At which share of Cl replaced by F does NaCl (rock salt) reach a lattice parameter a of 5.5635 Å, within 0.0500 Å? This is determined by calculations with PBE in SIESTA. The permitted settings are 0, 25, 50, 75 and 100 %. No other values can be requested.

At 75 %, the first calculation yields 5.0650 Å. The value is below the target, and the direction of change is not yet known. A second run at 100 % gives 4.7198 Å. A straight line through the last two runs reaches the target at about 39 %. The nearest available setting is 50 %, which gives 5.3311 Å. Fitting a straight line to the last two results puts the target near 31 %. The run at 25 %, the closest available setting, gives 5.5428 Å. The result matches 5.5635 Å within the tolerance. The search ends after four runs.

The following table lists every run described above, in order of execution.

```
share replaced (%)   a (Å)
75                  5.0650
100                 4.7198
50                  5.3311
25                  5.5428
```